# Strain along [001] under uniaxial stress needed to reach a target uniaxial stress in TiNb2WO8 (Pm)

Using PBEsol in VASP 6.6.1, we determine at which strain along [001] under uniaxial stress the uniaxial stress of TiNb2WO8 (Pm) comes to 1.49 GPa, within 0.10 GPa. Calculations are available only at the following settings: -1, -0.5, +0.5 and +1 %.

The search starts at −0.5 %, and the value there is −0.72 GPa. The value so far is too low. Since more stretching needs more tensile stress, the next setting to try is +1 %, which gives 1.48 GPa. This is within the tolerance, so the search ends here.